For GaCo (CsCl type), the goal is a density of 6.2 g/cm³, with a tolerance of 0.1 g/cm³. The setting to vary is the share of Ga replaced by Al, and each run is a PBE calculation in the unnamed plane-wave code. The available runs cover 0, 25, 50, 75 and 100 % and nothing in between.

The search opens at 75 %, where the result is 6.9 g/cm³. The value is above the target. One point gives no direction, so we try 25 % next and get 8.3 g/cm³. A linear estimate based on the last two runs lands at about 100 %, so the next run uses 100 %, the nearest available setting. It gives 6.2 g/cm³. The value meets the target of 6.2 g/cm³ within the tolerance. The search is complete after three runs.

The table below lists every run described above, in the order in which it was made.

| share replaced (%) | density (g/cm³) |
|---|---|
| 75 | 6.9 |
| 25 | 8.3 |
| 100 | 6.2 |